Searching among crystals of space group P6/mmm that contain carbon for a target formation energy

Which of 12 crystals of space group P6/mmm that contain carbon has a formation energy of -0.065 eV/atom, to within 0.010 eV/atom? To answer this, the formation energy is calculated with PBE+U in VASP 6.6.1 for one candidate at a time. Each candidate is listed below with its mean atomic mass, which does not need to be calculated.

```
candidate    mean atomic mass (u)
Eu2YCo13C2                     66
PrEuPt8C2                     156
GdCo4C                         67
GdRh4C                         97
Gd2Rh9B4C2                     77
EuNi4C                         66
Gd2Co9C6                       54
Eu3Co11C4                      64
Sm3GdCo14C6                    63
Gd2ErRh13C2                   102
GdFeCo3C                       67
GdHoPd8C2                     100
```

In earlier results for crystals of space group P6/mmm that contain carbon, the mean atomic mass and the formation energy mostly move in opposite directions, those with a higher mean atomic mass having a lower formation energy. This serves as a guide to the choice. For GdHoPd8C2, the first candidate, the calculation yields -0.232 eV/atom. The result lies below the target. A candidate with a lower mean atomic mass is therefore selected, namely GdFeCo3C, at 67 u, and its calculation yields -0.157 eV/atom. Being too low, this value points to a crystal with a lower mean atomic mass. Gd2Co9C6, with 54 u, is calculated next and gives 0.017 eV/atom. The last two results, joined by a straight line, point to a mean atomic mass of about 60 u. This is best matched among the remaining candidates by Sm3GdCo14C6 (63 u), for which the value is -0.073 eV/atom. This crystal is therefore the one sought, and the search ends.